The aim is to find the pressure at which the density of Ni3PtGe4 (P4/mmm) reaches 10.490 g/cm³, within 0.050 g/cm³. This is determined by calculations with PET-OMat-S in UPET. The admissible settings for a run are limited to 0, 5, 10 and 15 GPa.

The initial run is made at 0 GPa and gives 9.842 g/cm³. At this stage the result was too low. It is known that pressure raises the density. Accordingly, the search moved to 10 GPa, where the calculated value was 10.525 g/cm³. As this is within the tolerance of the target value, no further runs were made. The search required two runs.